**Adjusting the lattice parameter a of La2ScFeO6 (P4/mmm) by varying the pressure**

For La2ScFeO6 (P4/mmm), the pressure is to be found at which the lattice parameter a comes to 3.92 Å ± 0.01 Å. Each setting is calculated with PBE in GPAW 26.7.0. We can perform runs at 0, 3, 6 and 9 GPa, but at no other settings.

The first run, at 0 GPa, gives 3.98 Å.

So far the result is too high. It is known that pressure usually shortens the lattice parameters. The search therefore continues with 3 GPa, and the calculation returns 3.96 Å.

A linear estimate from the last two points puts the target near 9.0 GPa, so the run is made at 9 GPa, the closest setting available, and gives 3.92 Å.

That is within the tolerance, and no further run is needed.